At which isotropic strain does the pressure of TiN (rock salt) reach -21.4 GPa, to within 4.0 GPa? Calculations with r2SCAN in the unnamed code are used to find out. Runs are possible at -5.31, -4.85, -4.26, -1.15, -1.09, +1.27 and +4.15 % and at no other settings.

At -1.09 %, the starting point, the result is 10.4 GPa. As things stand the result is too high. We know that compressing the lattice raises the pressure, and this points towards +1.27 %. That setting gives -10.3 GPa. We are closer but not yet there. A run further on, at +4.15 %, yields -27.8 GPa. Since +1.27 % and +4.15 % are adjacent settings whose results lie on opposite sides of -21.4 GPa, and neither is close enough, no setting satisfies the tolerance. The best available is +4.15 %, which gives -27.8 GPa. Linear interpolation suggests the target would lie at about +3.097 %.

The table below lists every run described above, in the order in which it was carried out.

| strain (%) | pressure (GPa) |
|---|---|
| -1.09 | 10.4 |
| 1.27 | -10.3 |
| 4.15 | -27.8 |